We search among 13 crystals that contain oxygen for one with a density of 6.1 g/cm³ within 0.1 g/cm³, computing one candidate at a time with SevenNet-0 in SevenNet. For each candidate we already know the mean atomic mass, given below:

\begin{tabular}{lr}
\hline
candidate & mean atomic mass (u) \\
\hline
LuYO2F2 (R3m) & 55.65 \\
LaY2ScO6 (R3) & 45.77 \\
Na5ReO6 (C2/m) & 33.10 \\
SnO2 (I-42d) & 50.24 \\
Ba2TaRuO6 (P4/mmm) & 65.27 \\
Na2TaNbO6 (P4/mmm) & 41.58 \\
CsLiSO (P3m1) & 46.98 \\
SmYO2F2 (R3m) & 51.54 \\
Gd2SO2 (P-3m1) & 75.71 \\
LaGdAs2O8 (I-4m2) & 47.83 \\
Sr2ZrPbO6 (Amm2) & 56.97 \\
Rb3NbO8 (I-42m) & 39.78 \\
MgGeO3 (Pnma) & 28.99 \\
\hline
\end{tabular}

Earlier results for crystals that contain oxygen show that those with a higher mean atomic mass mostly have a higher density. This guides the choice of the next candidate. The search opens with Na5ReO6. Its density is 4.4 g/cm³. Too low. Next comes CsLiSO, with a higher mean atomic mass of 46.98 u. We obtain 2.9 g/cm³. The rule of thumb fails for CsLiSO, so more than the mean atomic mass matters here. We go on with the search. To raise the result, we pick Gd2SO2, whose mean atomic mass is higher at 75.71 u. The calculation gives 7.2 g/cm³. The last two results define a line that meets the target at a mean atomic mass of roughly 68.36 u. We choose Ba2TaRuO6, with 65.27 u, and get 7.8 g/cm³. The result for Ba2TaRuO6 moves away from the target, against the rule of thumb. The mean atomic mass is not all that counts. We continue the search. Since the result is too high, we go to a lower mean atomic mass: SnO2, at 50.24 u, gives 3.7 g/cm³. A straight line through the last two results puts the target at a mean atomic mass of about 59.04 u. Among the remaining candidates Sr2ZrPbO6 comes nearest (56.97 u), and it gives 6.2 g/cm³. The value meets the target of 6.1 g/cm³ within the tolerance, so this crystal is the one we want.